Tuning the density of RbTiPBr2 (P-6m2) by share of Rb replaced by K

Here we look for the share of Rb replaced by K at which the density of RbTiPBr2 (P-6m2) equals 3.3 g/cm³, within 0.1 g/cm³, based on PBEsol calculations in GPAW. Runs are available only at the following settings: 0, 33.3, 66.7 and 100 %.

Starting at 0 %, the calculation gives 3.7 g/cm³. A first run at the edge of the range gave too high a value. There is nothing further out to try, so the search moves inward to 33.3 %, which yields 3.6 g/cm³. The last step went the right way but not far enough, so the next run goes further, to 66.7 %. It gives 3.5 g/cm³. Going the same way a bit further, the run at 100 % gives 3.3 g/cm³. This is close enough to 3.3 g/cm³, so no further runs are needed.